For GaIn3Se4 (Pm), the question was at which strain along [100] under uniaxial stress its density would equal 5.457 g/cm³, within 0.005 g/cm³. It was answered with PBE+D3(BJ) calculations run in VASP. The calculations could be set up only at the following settings: -3.6, -2.4, -1.2 and 0 %.

The first run, at -1.2 %, gave 5.427 g/cm³. At this point the result was too low. It is known that stretching a crystal usually lowers its density, so the search moved to -3.6 %. This gave 5.489 g/cm³. From the last two runs, a linear estimate placed the target near -2.4 %. The closest setting that could be used was -2.4 %, where the value was 5.458 g/cm³. That value was close enough to 5.457 g/cm³, and the search stopped there, having taken three runs.

The runs described above are collected in the table below, in the order in which they were performed.

| strain (%) | density (g/cm³) |
|---|---|
| -1.2 | 5.427 |
| -3.6 | 5.489 |
| -2.4 | 5.458 |